The mean nearest-neighbour distance of BC2N (Pmm2) as a function of biaxial strain in the (100) plane

The aim is to find the biaxial strain in the (100) plane that brings the mean nearest-neighbour distance of BC2N (Pmm2) to 1.5378 Å, to within 0.0008 Å. Calculations use SevenNet-0+D3(BJ) in SevenNet. Only the settings -2.25, -1.5, -0.75 and 0 % are available for runs.

At 0 %, the first result is 1.5423 Å. Next comes -1.5 %, chosen because stretching a crystal usually moves its atoms apart and the value so far is too high. This run gives 1.5360 Å. The linear estimate from the last two runs is about -1.07 %. At -0.75 %, the nearest setting available, the result is 1.5398 Å. The search ends without a match. Between the neighbouring settings -1.5 % and -0.75 % the results bracket 1.5378 Å, but both miss the tolerance. -1.5 % comes closest at 1.5360 Å. Interpolating linearly, the target would be reached at about -1.14 %.